A crystal with a given Young's modulus among crystals that contain europium

The task is to find, among 11 crystals that contain europium, a crystal whose Young's modulus is 146.9 GPa within 7.0 GPa. Each candidate is calculated in turn with MACE-MPA-0, using MACE.

Previous calculations supply the volume per atom for all candidates. They are collected in the following table.

| candidate | structure | volume per atom (Å³) |
|---|---|---|
| CaEuTi2O6 | P4/mmm | 12.0 |
| Eu2ZrTiO6 | P4/mmm | 13.6 |
| CaEu | WC type | 42.8 |
| Eu2TeO | R-3m | 24.0 |
| EuGdO2 | R3m | 20.3 |
| Eu2Al3In | R-3m | 23.4 |
| Eu3LuCd2Hg2 | P-4m2 | 28.8 |
| SrEu3O4 | Pm-3m | 16.8 |
| EuLu3Cd2Hg2 | P-4m2 | 25.7 |
| EuTe | rock salt | 34.7 |
| EuZn2AsP | P3m1 | 20.9 |

Among crystals that contain europium, a larger volume per atom mostly goes with a lower Young's modulus, as earlier results show. The search uses this to pick candidates.

1. Starting with CaEuTi2O6, the Young's modulus comes out as 258.2 GPa.
2. This is too high, so the next candidate has a larger volume per atom: Eu2TeO, at 24.0 Å³. It gives 58.6 GPa.
3. A straight line through the last two points reaches the target at a volume per atom near 18.7 Å³. Closest among the rest is EuGdO2, with 20.3 Å³, giving 88.5 GPa.
4. A straight line through the last two results puts the target at a volume per atom of about 13.1 Å³. Of the remaining candidates, Eu2ZrTiO6 comes nearest, at 13.6 Å³, and gives 232.3 GPa.
5. From a straight line through the two latest results, the target lies at a volume per atom of roughly 17.6 Å³. We take SrEu3O4, with 16.8 Å³, and obtain 146.0 GPa.

That meets the tolerance. The search ends here after five runs.